# Finding a target ionisation energy among films that contain antimony

The task: among 10 films that contain antimony, find one with an ionisation energy of 8.495 eV, within 0.100 eV. Each candidate is calculated in turn with HSE06 in VASP. Structure relaxation was done separately, with r2SCAN. Earlier calculations give the band gap of each candidate. The table lists them.

```
candidate           crystal structure    film  band gap (eV)
CdSb(010)                        Pbca   8.3 Å            1.2
AlIn2SbP2(010)                   Imm2   6.4 Å            0.4
LiSbO3(11-20)                     R-3   7.8 Å            3.8
NaSbO3(11-20)                     R-3   8.0 Å            3.6
GaSb(110)                 zinc blende  10.8 Å            1.1
GaInSb2(11-20)                    R3m   6.8 Å            0.6
ZnSnSb2(110)                    I-42d   6.7 Å            0.3
Al2SbAs(11-20)                   P3m1  12.5 Å            1.6
Ga4BSb2As3(11-20)                 R3m   4.0 Å            2.0
Al4GaSb2As3(11-20)                R3m   4.2 Å            2.4
```

A rule from earlier results applies to films that contain antimony. Those with a larger band gap mostly have a higher ionisation energy. So the band gap guides the choice.

For AlIn2SbP2(010), the first candidate, the calculation gives 4.964 eV. The value is below the target. Next is NaSbO3(11-20), with a larger band gap of 3.6 eV. It gives 8.111 eV. That is too low. So a crystal with a larger band gap comes next: LiSbO3(11-20), whose band gap is 3.8 eV. It gives 8.533 eV. The result matches 8.495 eV within the tolerance. The search among the crystals stops here.